For CdAl2O4 (spinel), the volume per atom depends on the share of O replaced by S. Runs with PBEsol in Quantum ESPRESSO 7.5 find the share of O replaced by S that gives 19.4 Å³, within 0.4 Å³. The available settings are 0, 25, 50, 87.5 and 100 %. No other setting can be run.

At 0 %, the first run gives 10.6 Å³.

The value from the first run is too low. That run used an extreme setting, so only one direction is left. We take 25 % next. The result is 12.3 Å³.

The last step went the right way, but not far enough. The next run is at 50 %. It gives 14.2 Å³.

The step helped, but more is needed. At 100 %, the run gives 19.3 Å³.

This lies within the tolerance. The search is complete after four runs.